Among 13 crystals that contain tin, a crystal with an effective hole mass of 0.462 mₑ within 0.050 mₑ is sought. The effective hole mass is calculated for one candidate at a time, with r2SCAN in VASP 6.6.1. The crystal structures had been relaxed beforehand with PBEsol.

Listed below is the band gap of every candidate, as known from earlier calculations.

| candidate | band gap (eV) |
|---|---|
| SiSn3O8 (C2/m) | 2.0 |
| HfZnGeSnO6 (R3) | 2.3 |
| Hf2NiPtSn2 (R3m) | 0.7 |
| Si6GeSnO16 (C2/m) | 4.2 |
| Mg2SiSnN4 (I-4) | 2.6 |
| Si3Ge2Sn (Imm2) | 0.5 |
| Si2GeSnO8 (Pm) | 3.0 |
| Si6GeSn5 (Cm) | 0.4 |
| Sr3ZrSn2O9 (Cmmm) | 3.4 |
| KSnP (P6_3mc) | 1.2 |
| CaSc2Sn2 (P4mm) | 0.3 |
| SiGe3Sn2N8 (Cm) | 1.6 |
| Ba3Hf2SnO9 (P4/mmm) | 3.4 |

Earlier results for crystals that contain tin show that those with a larger band gap mostly have a larger effective hole mass. For crystals that contain tin, this is used to guide the choice.

For SiGe3Sn2N8, the first candidate, an effective hole mass of 0.887 mₑ is obtained. With the result too high, Hf2NiPtSn2 is calculated next, as its band gap of 0.7 eV is smaller. The value obtained is 0.492 mₑ. This result is close enough to 0.462 mₑ, and the crystal is taken as the one sought. In total, two runs were made.